# Setting pressure for a target mean nearest-neighbour distance in TaW3C2 (P6_3/mmc)

The question is at which pressure the mean nearest-neighbour distance of TaW3C2 (P6_3/mmc) reaches 2.252 Å, within 0.001 Å. Calculations with CHGNet 0.3.0 in the chgnet package answer it. Each run must use one of the settings 0, 4, 8 and 12 GPa.

The first run, at 8 GPa, gives 2.244 Å. The result up to now is too low. The relevant fact is that pressure usually brings the atoms closer together. This points toward 0 GPa. At 0 GPa the value is 2.259 Å. A straight line through the last two runs reaches the target at about 3.7 GPa. The nearest available setting is 4 GPa. It gives 2.252 Å. The tolerance is met. The search is complete after three runs.